The biaxial strain in the (100) plane is adjusted until the volume per atom of SiGe7 (Pmm2) lies within 0.100 Å³ of 23.534 Å³. Each run uses PET-MAD-S 1.6 as implemented in UPET. Each calculation must use one of the settings -3, -1.5, 0, +1.5 and +3 %. Settings outside this list are not available.

A first calculation is made at -3 %. It yields 21.639 Å³. The last result was too low. The correction follows from the fact that stretching a crystal usually gives it more volume. The next run was made at -1.5 %. This gave 22.086 Å³.

The last two runs suggest, by a linear estimate, a setting of about +3.4 %. The closest available one is +3 %. It gives 23.563 Å³. This value is within the tolerance. The search ends after three runs.